**Share of Sb replaced by As as a means of setting the mean nearest-neighbour distance of GaAlSb2 (P3m1)**

The aim is to find the share of Sb replaced by As at which GaAlSb2 (P3m1) has a mean nearest-neighbour distance of 2.519 Å, to within 0.010 Å. Calculations were carried out with PET-MAD-S 1.6 in UPET. Results can be obtained at 0, 25, 50, 75 and 100 %, but not at intermediate or further settings.

At 25 %, the initial calculation yields 2.584 Å.
The value is too high. To establish which way to move, a further run is made at 0 %, with the result 2.666 Å.
From a linear estimate based on the last two runs, about 45 % is expected to give the target. The calculation is therefore run at 50 % and returns 2.514 Å.
The result is within the tolerance, so no further runs are needed. The search required three runs in total.

The runs described above are listed below in the order in which they were carried out.

\begin{tabular}{lr}
\hline
share replaced (\%) & mean nearest-neighbour distance (Å) \\
\hline
25 & 2.584 \\
0 & 2.666 \\
50 & 2.514 \\
\hline
\end{tabular}